Which of 8 films with (111) faces has a work function of 4.568 eV, within 0.050 eV? The work function is calculated with PBE in Quantum ESPRESSO, one candidate at a time. Each candidate's mean nearest-neighbour distance is known from earlier work of this kind and is shown in the following table.

| candidate | crystal structure | film | mean nearest-neighbour distance (Å) |
|---|---|---|---|
| Mg2Pb(111) | antifluorite | 4.0 Å | 2.94 |
| Co3W(111) | Cu3Au type | 6.2 Å | 2.50 |
| MnZn3(111) | Cu3Au type | 6.6 Å | 2.68 |
| AgSn(111) | – | 10 Å, Sn at the surface | 2.93 |
| LiCd(111) | Fd-3m | 15.5 Å | 2.85 |
| LaIn3(111) | Cu3Au type | 8.3 Å | 3.29 |
| Fe3Pt(111) | Cu3Au type | 8.6 Å | 2.62 |
| Zr2Ir3Ru3(111) | – | 9 Å, Ru at the surface | 2.73 |

For films with (111) faces, earlier work suggests a general tendency: where the mean nearest-neighbour distance is larger, the work function is mostly smaller. The search makes use of this. For LaIn3(111), the first crystal examined, the result is 3.559 eV. Too low, then. Moving to a smaller mean nearest-neighbour distance leads to Mg2Pb(111) (2.94 Å), for which the calculation returns 3.597 eV. With the value below the target, Fe3Pt(111) is chosen for its smaller mean nearest-neighbour distance of 2.62 Å. Its result is 4.818 eV. The target should lie near a mean nearest-neighbour distance of 2.69 Å, by a straight line through the last two results. MnZn3(111) has 2.68 Å, the nearest value left. The calculation gives 4.351 eV. No crystal emerged from this search. According to the results and the rule that steered it, the crystal in question ought to have a mean nearest-neighbour distance of between 2.62 Å and 2.68 Å, but none of the candidates still untried lies there. The nearest value, 4.351 eV, belonged to MnZn3(111).